The question here is which of 8 crystals of space group R3m has a Fermi velocity of 6.92 ×10⁵ m/s, within 0.20 ×10⁵ m/s. The Fermi velocity is calculated one candidate at a time with PBE in CP2K 2026.2. The crystal structures used here had been relaxed beforehand with a different method, PBE+D3(BJ). Each candidate's mean atomic mass is known in advance and appears in the table below.

| candidate | mean atomic mass (u) |
|---|---|
| TiSeS | 52.97 |
| NbSe2 | 83.62 |
| SnSeS | 76.58 |
| ZrTeSe | 99.27 |
| NiPtTe2 | 127.24 |
| ZrSeS | 67.42 |
| VTeSe | 85.84 |
| TaS2 | 81.69 |

Among crystals of space group R3m, a higher mean atomic mass has mostly been found together with a higher Fermi velocity in earlier results, so this helped decide which candidate to try next.

The first candidate is TaS2, and its Fermi velocity comes out as 2.80 ×10⁵ m/s.

The result lies below the target, so ZrTeSe is tried next, as its mean atomic mass is higher (99.27 u). It gives 2.29 ×10⁵ m/s.

Against the rule of thumb, ZrTeSe gives a value further from the target. So the mean atomic mass is only a rough guide, and more candidates are tried. Since the result is below the target, a crystal with a higher mean atomic mass is chosen next. This is NiPtTe2, whose mean atomic mass is 127.24 u, and it gives 6.94 ×10⁵ m/s.

This matches the target of 6.92 ×10⁵ m/s within the tolerance, so the search among the crystals ends here.